# Finding a target minimum direct gap among crystals of three elements

Among 11 crystals of three elements, the question is which has a minimum direct gap of 0.4 eV, within 0.1 eV. To answer it, candidates are calculated in turn with PBE+D3(BJ) in GPAW. The following table gives the known mean atomic mass of every candidate.

```
candidate	mean atomic mass (u)
AuBiCl4 (Cmmm)	91.3
Mo4Te3Se5 (Pm)	96.8
GaInSe2 (Pmn2_1)	85.6
Mo2TeS3 (P2_1/m)	69.3
Zn2SeS (R3m)	60.4
In2SbBr (Cm)	107.8
W2TeS3 (P-3m1)	98.6
AlBiS3 (P3m1)	66.4
Ga6Se5S (Cm)	70.4
ZnCdBr4 (C2/m)	82.9
ZrSn4S10 (P-3m1)	59.1
```

To choose among the candidates, we use what earlier results for crystals of three elements show: a higher mean atomic mass mostly comes with a smaller minimum direct gap. The first calculation, for Mo4Te3Se5, gives a minimum direct gap of 0.9 eV. Because this is too high, we try In2SbBr, which has a higher mean atomic mass (107.8 u), and obtain 0.4 eV. The search ends with this crystal, after two runs.